This section determines the biaxial strain in the (001) plane at which the volume per atom of Pb4SeS3 (Pmmm) reaches 26.964 Å³, within 0.060 Å³. The answer is obtained from r2SCAN calculations in VASP. The available runs are restricted to the settings -3.6, -2.4, -1.2 and 0 %.

Starting at 0 %, the calculation returns 27.371 Å³.
The last value was too high. Because stretching a crystal usually gives it more volume, the search continued at -2.4 %, where the value is 26.571 Å³.
The last two results, joined by a straight line, reach the target at roughly -1.2 %. At -1.2 %, the nearest available setting, the result is 26.970 Å³.
The value is within the tolerance of the target, so the search stops here, after three runs in total.